Target for this search: a transverse strain of 0.15 % for GaAgTe2 (I-42d), within 0.03 %, set by choosing the strain along [110] under uniaxial stress. The runs are done with r2SCAN in VASP. The available settings are -1, -0.5, +0.5 and +1 %, and runs at settings in between are not possible.

A first run at +1 % comes out at -0.34 %. So far the result is too low. It is known that a crystal that is stretched in one direction usually shrinks across it. Following this, the search moves to +0.5 % and obtains -0.17 %. Using a straight line through the two latest results gives about -0.44 %, and the run at -0.5 %, the nearest setting, gives 0.16 %. Here the result falls within the tolerance around the target 0.15 %, and the search ends.